Our task is to find, among 15 crystals that contain zirconium, a crystal whose maximum zone-centre phonon frequency without LO shift is 195 cm⁻¹, within 20 cm⁻¹. Each candidate is calculated in turn with PET-OMAD-S, using UPET 0.3.1.

The bulk modulus of each candidate is known from earlier calculations and is listed below.

| candidate | structure | bulk modulus (GPa) |
|---|---|---|
| Zr2Ti2CN3 | R3m | 238 |
| Zr2CN | P4/mmm | 231 |
| Zr3Ru2WSi3 | Amm2 | 185 |
| ZrNbWC3 | P3m1 | 282 |
| ZrHf4N5 | R-3m | 259 |
| Zr2Nb2VN5 | R3m | 259 |
| ZrHfTi2Si4 | Pm | 143 |
| ZrSi3C4 | Amm2 | 180 |
| ZrHfIn | Ima2 | 103 |
| ZrTaN2 | P-6 | 257 |
| Zr3TiNb2N6 | Pm | 255 |
| Li3Zr2Ir3B | R3m | 143 |
| ZrHf2Ti2N5 | Imm2 | 248 |
| ZrSn3Te8 | R-3m | 28 |
| ZrCd3 | I4/mmm | 82 |

For crystals that contain zirconium, earlier results suggest that bulk modulus and maximum zone-centre phonon frequency without LO shift mostly rise together. A candidate with a higher bulk modulus is therefore likely to have a higher maximum zone-centre phonon frequency without LO shift, and we choose accordingly. First we calculate Li3Zr2Ir3B and find 660 cm⁻¹. The result is above the target. We therefore try ZrSn3Te8, with a lower bulk modulus of 28 GPa, and obtain 182 cm⁻¹. This crystal meets the requirement, which completes the search.